Among 8 crystals that contain barium, I look for one with a mean nearest-neighbour distance of 2.213 Å, within 0.020 Å, calculating one candidate at a time with PET-OMAD-S in UPET 0.3.1. For each candidate, the mean atomic mass is already known. The table gives it.

```
candidate	structure	mean atomic mass (u)
BaPCl	Cc	67.9
BaSnO3	cubic perovskite	60.8
Ba2ZrTiO6	Fm-3m	51.0
Ba2IrO4	I4/mmm	75.8
Ba2RuH6	Fm-3m	42.4
BaSrHfTiO6	F-43m	54.7
BaHgPb	C2/m	181.7
Ba3SrZr2Nb2O12	I4mm	53.0
```

The choice follows a trend from earlier results for crystals that contain barium: a higher mean atomic mass mostly comes with a larger mean nearest-neighbour distance.

I start with Ba2RuH6, which gives 1.967 Å. Since the result lies below the target, I pick BaPCl, whose mean atomic mass is higher at 67.9 u. It gives 2.554 Å. A straight line through the last two results puts the target at a mean atomic mass of about 53.1 u. Of the crystals left, Ba3SrZr2Nb2O12 comes nearest (53.0 u), and it gives 2.208 Å. That is within the tolerance, so this is the crystal the search was for.